Screening crystals that contain iron for a target density of states near the Fermi level

The task is to find, among 9 crystals that contain iron, a crystal whose density of states near the Fermi level is 1.212 states/eV per atom within 0.030 states/eV per atom. We use PBE in SIESTA 5.4.2 and calculate one candidate after the other.

The following table gives the known mean atomic mass for each candidate.

```
candidate    structure  mean atomic mass (u)
MnFe3Co2          Cmmm                 56.72
NbFe3            Fm-3m                 65.11
BaSrFeBiSe6      F-43m                 96.36
FeCoNi3Pt3        Pmm2                109.51
Fe6NiCu         P4/mmm                 57.16
CaFe2P2         I4/mmm                 42.74
Cr2FeRuN        P4/mmm                 54.98
FeNiN           P4/mmm                 42.85
La2TiFeO6        Fm-3m                 47.75
```

To choose the next candidate, we use a trend seen in earlier results for crystals that contain iron: those with a higher mean atomic mass mostly have a higher density of states near the Fermi level. Our first run is for NbFe3, which gives 0.633 states/eV per atom. That is too low, so the next candidate should have a higher mean atomic mass: FeCoNi3Pt3, with 109.51 u. It gives 1.217 states/eV per atom. That is close enough to the target of 1.212 states/eV per atom, so the search ends with this crystal after two runs.